Problem: 16 films with (001) faces are candidates for an electron affinity of 1.58 eV, within 0.10 eV. We calculate them one by one with HSE06@PBE in GPAW 26.7.0. Structures: relaxed with PBEsol before the calculations reported here. Below, band gap for each candidate, taken from earlier calculations.

| candidate | crystal structure | film | band gap (eV) |
|---|---|---|---|
| LiAlO2(001) | P4_12_12 | 7.8 Å | 5.455 |
| YNbO4(001) | P2/c | 5.3 Å | 6.076 |
| InS(001) | Pnnm | 3.9 Å | 2.102 |
| In2O3(001) | C2/c | 10.6 Å | 2.796 |
| MgS(001) | rock salt | 15.5 Å | 3.890 |
| AlGaO3(001) | C2/m | 5.6 Å | 3.911 |
| PtI2(001) | P2_1/c | 6.8 Å | 0.846 |
| ZrNF(001) | P2_1/c | 5.3 Å | 2.322 |
| KF(001) | rock salt | 21.2 Å | 7.179 |
| PdPtSe4(001) | P2_1/c | 5.9 Å | 1.641 |
| SrZnO2(001) | Pnma | 16.9 Å | 3.694 |
| ZrHfO4(001) | P2/c | 7.9 Å | 5.436 |
| HfO2(001) | I4_1/amd | 10.5 Å | 5.490 |
| MgWO4(001) | P2/c | 4.9 Å | 6.318 |
| Si(001) | diamond | 8.2 Å, H-capped | 2.145 |
| Zr3Hf3Se4O8(001) | – | 8 Å, Se at the surface | 2.638 |

Use the trend found earlier for films with (001) faces: a larger band gap mostly means a smaller electron affinity.

We start with InS(001): 3.83 eV.

To bring the value down, we choose a larger band gap. ZrHfO4(001) has 5.436 eV and gives 1.71 eV.

Linear estimate from the last two results: a band gap of about 5.640 eV. The closest remaining candidate is HfO2(001), at 5.490 eV. It gives 1.64 eV.

The search ends here: this crystal is the one sought, after three runs.